Finding the pressure that gives SrCu2O3 (Cmmm) the volume per atom we want

At which pressure does SrCu2O3 (Cmmm) reach a volume per atom of 13.319 Å³, within 0.050 Å³? I worked this out with PET-OMat-S calculations in UPET. Only 0, 1.5, 3 and 4.5 GPa are available as settings for these runs.

I started at 0 GPa, which gave 13.662 Å³. With the current value too high, and given that pressure lowers the volume per atom, the sensible next step was 1.5 GPa. It produced 13.410 Å³. Right direction, not far enough. Going on to 4.5 GPa gave 12.973 Å³. The target lies between the results at 1.5 GPa and 4.5 GPa, so I tried 3 GPa, which lies between them. It gave 13.181 Å³. Neither of the adjacent settings 1.5 GPa and 3 GPa gets within the tolerance, although 13.319 Å³ lies between what they give. The best of them is 1.5 GPa, with 13.410 Å³. By linear interpolation the target would be reached at about 2.1 GPa, which is not one of the available settings.